**Search for the thickness of a hydrogen-capped film with (10-10) faces that gives SiSn (P-3m1) a target minimum direct gap**

At which thickness of a hydrogen-capped film with (10-10) faces does SiSn (P-3m1) have a minimum direct gap of 1.57 eV? A deviation of up to 0.05 eV is accepted. The search uses PBEsol calculations run in VASP. No runs can be made at settings other than 3.7, 7.3, 11 and 14.7 Å.

A first run at 7.3 Å gives 0.99 eV.

The result lies below the target. The direction of change is not yet known. A second run follows at 3.7 Å. It gives 1.57 eV. This value is within the tolerance around the target of 1.57 eV. The search is complete after two runs.